Band gap of In6Se5S (Cm) and the share of Se replaced by Te required for a given value

Which share of Se replaced by Te gives In6Se5S (Cm) a band gap of 0.289 eV, to a tolerance of 0.020 eV? Runs with PBE+D3(BJ) in VASP settle the question. The available runs are limited to the settings 0, 40, 60, 80 and 100 %.

The search begins at 80 %, which gives 0.407 eV. The result lies above the target. To learn which way to go, a second calculation is made at 40 %, giving 0.602 eV.

Since the last step made matters worse, the setting is moved the other way, to 100 %, where the result is 0.298 eV. The result meets the target within the tolerance, and the search stops here, after three runs.